Using VASP and PBEsol, we sought the thickness of a film with (10-10) faces at which the minimum direct gap of GaInCu2O4 (P-3m1) comes to 0.94 eV, with a tolerance of 0.01 eV. Runs are available only at 5.4, 8.2, 10.9 and 13.6 Å.

The first run, at 13.6 Å, gives 0.72 eV. Since the first run was already at an end of the range and came out too low, all remaining settings lie on one side. 10.9 Å is next and gives 0.78 eV. Right direction, too short a step. Going on to 5.4 Å gives 0.94 eV. This lies close enough to the target of 0.94 eV, and the search is complete after three runs.